### MgZn3S4 (P3m1): minimum direct gap as controlled by biaxial strain in the (0001) plane

Using MS2 in VASP, the biaxial strain in the (0001) plane was adjusted from run to run to bring the minimum direct gap of MgZn3S4 (P3m1) to 2.767 eV, within 0.010 eV. The crystal structures had been relaxed beforehand with PBEsol, not with the method used for these calculations. The available settings are limited to 0, +1, +2 and +3 %.

At 0 %, the starting point, the result is 2.801 eV.

The first run used a setting at one end of the available range, and its value was too high. Only settings on one side therefore remain, and the next is +1 %, which gives 2.770 eV. At +1 %, with 2.770 eV, the target of 2.767 eV is met. The search took two runs.